Target band gap for Ca2ZrHfS6 (R3): search over pressure

For Ca2ZrHfS6 (R3), the pressure giving a band gap of 2.277 eV within 0.006 eV is located by calculations with mBJ in VASP 6.6.1. All structures were relaxed with PBE before these calculations. Calculations are available only at the following settings: 0, 2, 4 and 8 GPa.

Run 1 is made at 0 GPa and gives 2.318 eV. The first run used the extreme setting at one end of the available range, and its value was already too high. Only settings on one side of it could therefore bring the value down, and the next run used 2 GPa, which gave 2.291 eV. The result approached the target without reaching it. The next run, at 4 GPa, continues in that direction and gives 2.261 eV. Neither 2 GPa nor 4 GPa gives a result within the tolerance of the target value, although the target of 2.277 eV lies between their results and no setting lies between them. The best available result is 2.291 eV, at 2 GPa. By linear interpolation, the target would be reached near 2.9 GPa.

The runs described above are given in the table below in chronological order.

\begin{tabular}{lr}
\hline
pressure (GPa) & band gap (eV) \\
\hline
0 & 2.318 \\
2 & 2.291 \\
4 & 2.261 \\
\hline
\end{tabular}